Ge3Se4O2 (P1) and the biaxial strain in the (010) plane needed for a target minimum optical phonon frequency

At which biaxial strain in the (010) plane does the minimum optical phonon frequency of Ge3Se4O2 (P1) reach 39.82 cm⁻¹, within 0.40 cm⁻¹? Calculations with PBEsol in the unnamed code answer this. We can compute the crystal only at -2.4, -1.2, 0, +1.2 and +2.4 %.

We start at 0 % and obtain 42.51 cm⁻¹.
We are above the target but cannot yet tell which way to move, so the next run uses +2.4 % and returns 44.86 cm⁻¹.
Fitting a straight line to the last two runs, we expect the target at about -2.7 %. The run at -2.4 %, the nearest setting, returns 36.46 cm⁻¹.
With -2.4 % and 0 % on either side of the target, we choose -1.2 % between them and obtain 39.87 cm⁻¹.
That is within the tolerance, so the search stops here.
Interpolating between the runs, exactly 39.82 cm⁻¹ would fall at about -1.22 %.